Searching crystals that contain aluminium for a target effective electron mass

Looking among 10 crystals that contain aluminium for an effective electron mass of 0.14 mₑ within 0.02 mₑ. Effective electron mass is calculated for one candidate at a time, with revPBE in GPAW. Before these runs, each structure was relaxed with PBEsol. Each candidate already has a calculated band gap, listed below.

\begin{tabular}{lrr}
\hline
candidate & structure & band gap (eV) \\
\hline
ScAl2GaN4 & Pm & 3.3 \\
Al2GaIn3N6 & Cm & 0.8 \\
AlInCu2Te4 & I-4 & 0.7 \\
Al3AsP2 & P3m1 & 1.4 \\
AlGa2As3 & Imm2 & 1.1 \\
AlBiO3 & R3m & 2.6 \\
YAlGaN3 & P1 & 2.5 \\
AlGaInP3 & P3m1 & 1.3 \\
AlPO4 & I-4 & 6.0 \\
TaNbAl2S8 & C2 & 1.5 \\
\hline
\end{tabular}

For crystals that contain aluminium, earlier results link a larger band gap mostly to a larger effective electron mass, which guides the next choice.

The first candidate, YAlGaN3, gives 0.65 mₑ.

To bring the result down, Al2GaIn3N6 was tried, having a smaller band gap of 0.8 eV. It gives 0.13 mₑ.

It is within tolerance, so this is the crystal sought.